This search looks for a crystal with a formation energy of -0.424 eV/atom, within 0.010 eV/atom, among 8 crystals that contain indium. The formation energy is calculated with PET-OMAD-S in UPET, one candidate at a time.

Earlier calculations give the volume per atom for every candidate. They are listed below.

```
candidate    structure  volume per atom (Å³)
In3CuSb2Te2      P-4m2                  32.1
Sc2In2BN5          R3m                  10.6
YGaInN3             Cm                  14.7
Mg4InSb           R-3m                  25.8
AlIn2N3         Cmc2_1                  13.6
In2Se3            R-3c                  25.4
AlIn4N5            R3m                  14.5
In2Cu3Bi          Amm2                  18.9
```

In earlier results for crystals that contain indium, the volume per atom and the formation energy mostly rise together. Candidates with a larger volume per atom are therefore expected to have a higher formation energy. This guides the choice.

The search begins with In2Cu3Bi, which gives a formation energy of 0.152 eV/atom.

The result lies above the target. The search moves to a smaller volume per atom. The next candidate is Sc2In2BN5, with 10.6 Å³. It yields -0.420 eV/atom.

This crystal is the one that was looked for. The search ends here.